### The biaxial strain in the (001) plane at which GaAl3N4 (Cm) reaches a chosen volume per atom

We look for the biaxial strain in the (001) plane that brings the volume per atom of GaAl3N4 (Cm) to 11.019 Å³, allowing a deviation of 0.030 Å³. The runs are PET-OMat-S+D3(BJ) calculations carried out in UPET 0.3.1. Here the available settings are -1.2, 0, +1.2 and +2.4 %, and results exist for no others.

The search opens with a run at 0 %, which gives 10.679 Å³.

As the value we have is too low, we use the fact that stretching a crystal usually gives it more volume to decide where to go next. This points to +1.2 %, for which the calculation gives 10.849 Å³.

On a straight line through the last two points, the target lies at about +2.4 %. The closest setting we can use is +2.4 %, and there the result is 11.014 Å³.

This is within the tolerance, so the search ends here after three runs.

The following table gathers the runs from the steps above, kept in the sequence in which they were made.

| strain (%) | volume per atom (Å³) |
|---|---|
| 0 | 10.679 |
| 1.2 | 10.849 |
| 2.4 | 11.014 |